Candidates with a given surface energy from films with (010) faces

The target is a surface energy of 1.23 J/m², with a tolerance of 0.05 J/m², among 9 films with (010) faces. Each candidate is calculated in turn with MACE-MPA-0+D3(BJ) in MACE.

From earlier calculations, the candidates have the following values of the mean nearest-neighbour distance.

```
candidate       crystal structure    film  mean nearest-neighbour distance (Å)
Ga2AsP(010)                    Cm  11.7 Å                               2.3687
ScInCu2O4(010)               C2/m   8.1 Å                               1.9028
Ge2N2O(010)                Cmc2_1  11.6 Å                               1.7859
Ge2SnN4(010)               P2_1/m   4.8 Å                               1.8455
TiSnO4(010)                  Cmmm  10.1 Å                               1.9805
LiInSe2(010)               Pna2_1   4.3 Å                               2.5058
Al2GaP3(010)                 Imm2  17.4 Å                               2.3422
ScAlCu2O4(010)               C2/m   4.5 Å                               1.8515
CaCl2(010)                   Pnnm  12.8 Å                               2.6919
```

Earlier results for films with (010) faces show that those with a larger mean nearest-neighbour distance mostly have a lower surface energy. This guides the choice of candidates.

A first calculation for LiInSe2(010) yields a surface energy of 0.53 J/m². With the result too low, TiSnO4(010) follows, having a smaller mean nearest-neighbour distance of 1.9805 Å. It gives 1.20 J/m². This crystal is the one that was looked for, found after two runs.